**Matching a wanted mean nearest-neighbour distance for Ti8Si5Ge3 (Pm) by adjusting the strain along [010] under uniaxial stress**

We want the strain along [010] under uniaxial stress at which Ti8Si5Ge3 (Pm) has a mean nearest-neighbour distance of 2.5870 Å, to within 0.0006 Å. The runs use PBEsol in CP2K. The available settings are 0, +1, +2 and +3 %. There are no runs at any other setting.

At 0 %, the result is 2.5754 Å. We know that stretching a crystal usually moves its atoms apart. With the current value too low, that points to +1 %, and the run there gives 2.5790 Å. On a straight line through the last two results, the target sits at about +3.2 %. At +3 %, the nearest setting, we get 2.5867 Å. Inside the tolerance. The search finishes after three runs.